# CdSe (wurtzite): setting the minimum direct gap by thickness of a film with (10-10) faces

Our goal here: a minimum direct gap of 1.32 eV for CdSe (wurtzite), within 0.02 eV, by choosing the right thickness of a film with (10-10) faces. All runs are done with PBEsol+D3(BJ) in VASP. All structures used here were first relaxed with PBEsol. Runs can only be done at the following settings: 7.4, 11.2, 14.9 and 18.6 Å.

We start at 14.9 Å and get 1.01 eV. Since the value is too low and one run gives no direction, we try 18.6 Å next, which gives 0.92 eV. Wrong direction. The next setting, 11.2 Å, lies on the other side and gives 1.14 eV. Since the last step went the right way without reaching the target, we try 7.4 Å, further on, which gives 1.32 eV. That falls within the tolerance, so the search is finished.